Band gap of ZrHfO4 (Cmmm) as a function of pressure

The pressure required for ZrHfO4 (Cmmm) to have a band gap of 5.58 eV, within a tolerance of 0.01 eV, is found through a series of G0W0@LDA calculations in ABINIT 10.8.3. All structures had been relaxed with PBEsol prior to the calculations reported here. Runs can be carried out at 0, 4, 8 and 12 GPa, and at no other setting.

The search begins at 12 GPa, where the result is 5.66 eV. The value from the first run, made at the end of the available range, is too high. The search accordingly moves to the settings that remain on one side, beginning with 8 GPa, which gives 5.59 eV. This value lies within the tolerance of the target, so the search stops here.